**Search among crystals that contain silicon for a given effective hole mass**

Search among 12 crystals that contain silicon for an effective hole mass of 0.636 mₑ, tolerance 0.080 mₑ. Each candidate run separately with AM05 in SIESTA.

Earlier calculations give the band gap of each candidate. They are listed below.

| candidate | structure | band gap (eV) |
|---|---|---|
| ZrSiGe2O8 | P3m1 | 2.8 |
| Si2GeSnO8 | Cmm2 | 1.9 |
| SiGeSn2O8 | Pmmm | 0.5 |
| Si10Ge5Sn | P1 | 0.5 |
| ZrHfSiGeO8 | Pmmm | 1.3 |
| ZrSiO4 | Cmmm | 1.3 |
| Zn4SiS6 | Cc | 1.7 |
| Lu2CdSiO6 | R-3 | 3.1 |
| Si4GeSn | C222_1 | 0.4 |
| SiGe2SnO8 | P3m1 | 2.2 |
| ZnSiN2 | P3m1 | 0.8 |
| SiGeO4 | P-42_1m | 2.5 |

For crystals that contain silicon, a larger band gap mostly goes with a larger effective hole mass. That is from earlier results. We use it to pick the next candidate.

Run 1 is SiGe2SnO8. Its effective hole mass comes out at 2.400 mₑ. The value is too high. With a smaller band gap of 0.4 eV, Si4GeSn is next and gives 0.152 mₑ. Linear estimate for band gap: 0.8 eV. ZnSiN2 is closest among those left, with 0.8 eV. Value 0.678 mₑ. This crystal is the one we wanted. Search done after three runs.